Using PBEsol in VASP, I searched for the share of I replaced by Br at which the calculated entropy at 298 K of KI (rock salt) equals 51.04 J/(K·mol of atoms) to within 0.30 J/(K·mol of atoms). Calculations can be carried out only at the following settings: 0, 25, 50, 75 and 100 %.

The initial calculation at 50 % resulted in 51.94 J/(K·mol of atoms).

The result is too high, but one point cannot show the direction of change, so I added a run at 0 %. This gave 53.40 J/(K·mol of atoms).

A straight line through the last two runs reaches the target at about 81 %. The nearest available setting is 75 %, which gave 50.31 J/(K·mol of atoms).

No available setting reached the target. The neighbouring settings 50 % and 75 % gave results on either side of 51.04 J/(K·mol of atoms), but neither fell within the tolerance. The closer of the two was 75 %, with 50.31 J/(K·mol of atoms), and a linear interpolation between them places the target at about 64 %.

For reference, I give every run in the following table, in the order in which it was performed.

| share replaced (%) | entropy at 298 K (J/(K·mol of atoms)) |
|---|---|
| 50 | 51.94 |
| 0 | 53.40 |
| 75 | 50.31 |